We ask at which pressure the density of KLaHf2O6 (Fm-3m) reaches 7.75 g/cm³, within 0.02 g/cm³, and answer this with calculations using r2SCAN in VASP. Runs are available at 0, 3, 6, 9 and 12 GPa and at no other settings.

Starting at 0 GPa, we find 7.62 g/cm³.

The search now has a value that is too low. Because pressure raises the density, it turns to 3 GPa, and this run produces 7.74 g/cm³. With 7.74 g/cm³ at 3 GPa, the search reaches its target of 7.75 g/cm³ after two runs.